Selecting from sheets that contain germanium a crystal of given electron affinity

The task is to find one of 10 sheets that contain germanium whose electron affinity is 3.986 eV, within 0.050 eV. The electron affinity is obtained from calculations with rev-vdW-DF2 in VASP, made for a single candidate at a time. The table below gives the mean nearest-neighbour distance of every candidate, taken from earlier calculations.

```
candidate                           form  mean nearest-neighbour distance (Å)
Sc2Ge2S5                    single layer                               2.5980
GeSnTe2                     single layer                               2.8313
La2GeBr2                        3 layers                               3.0701
Ge2Sb2S5     parallel, S over a deeper S                               2.6870
Ge2SeS                          4 layers                               2.4881
Ge3Sb2O9                    single layer                               1.7908
Ge2Bi2Se5                   single layer                               2.8436
Ge6Sn2Se5S3                 single layer                               2.5325
TiGeO3                          2 layers                               1.9330
Ge4Te2SeS                       2 layers                               2.5846
```

Earlier results for sheets that contain germanium show that those with a larger mean nearest-neighbour distance mostly have a larger electron affinity as well, and this guides the choice among the candidates.

For the first candidate, La2GeBr2, the electron affinity is found to be 4.473 eV.

Since the result exceeds the target, we turn to a smaller mean nearest-neighbour distance and take GeSnTe2, with 2.8313 Å, which gives 3.972 eV.

This meets the target 3.986 eV within the tolerance, and the search among the crystals concludes after two runs.